Screening crystals of space group I-4m2 for a target formation energy

The task is to find, among 12 crystals of space group I-4m2, a crystal whose formation energy is -2.64 eV/atom within 0.10 eV/atom. We use SevenNet-0+D3(BJ) in SevenNet 0.13.0 and calculate one candidate after the other. The following table shows the mean nearest-neighbour distance for all candidates, known from earlier calculations.

\begin{tabular}{lr}
\hline
candidate & mean nearest-neighbour distance (Å) \\
\hline
CdHg4S5 & 2.56 \\
HfSiO4 & 1.84 \\
Be4CdSe5 & 2.27 \\
ZnHg2Te2Se & 2.67 \\
Lu2AsPO8 & 1.73 \\
Ge2CO2 & 1.85 \\
HfSi2GeO8 & 1.70 \\
HfSi2SnO8 & 1.72 \\
Ga5In2N7 & 1.99 \\
ZrHfTi2O8 & 1.86 \\
In3As2P & 2.60 \\
Al3As2P & 2.41 \\
\hline
\end{tabular}

Earlier results for crystals of space group I-4m2 show that those with a larger mean nearest-neighbour distance mostly have a higher formation energy. We use this to guide the choice.

The first candidate is Ge2CO2, and its formation energy comes out as -0.67 eV/atom. We need a lower result, which points to a smaller mean nearest-neighbour distance. HfSi2GeO8, with 1.70 Å, gives -2.61 eV/atom. We are within the tolerance now, so the search stops here with this crystal after two runs.